This section searches 11 crystals that contain palladium for one whose volume per atom is 14.87 Å³, within 0.30 Å³. Each candidate is calculated in turn with r2SCAN in the unnamed plane-wave code. The following table lists the candidates and their mean atomic masses, which are already known.

| candidate | mean atomic mass (u) |
|---|---|
| CuPd2Sn3 (R-3c) | 105.4 |
| LiCdPd6 (P4/mmm) | 94.7 |
| MnFe4Co6Ni4Pd (Fmmm) | 60.8 |
| LaGa3Pd2 (P6/mmm) | 93.5 |
| HfPdO3 (R-3) | 66.6 |
| Ni7Cu4PdSn4 (Pmmm) | 77.9 |
| Na4CuPdF8 (P-1) | 29.6 |
| PdPtSi4 (Fdd2) | 69.0 |
| PdPt5Si5Ge (Pm) | 107.9 |
| FeCoPd2 (F-43m) | 81.9 |
| LaPdSn (half-Heusler) | 121.3 |

Earlier results for crystals that contain palladium show that those with a higher mean atomic mass mostly have a larger volume per atom. This guides the choice of the next candidate.

The first result is that of FeCoPd2: 13.64 Å³. The result is too low. Turning to a higher mean atomic mass, the next candidate is LiCdPd6 (94.7 u), which gives 15.08 Å³. The search ends here, as this crystal is the one that was looked for.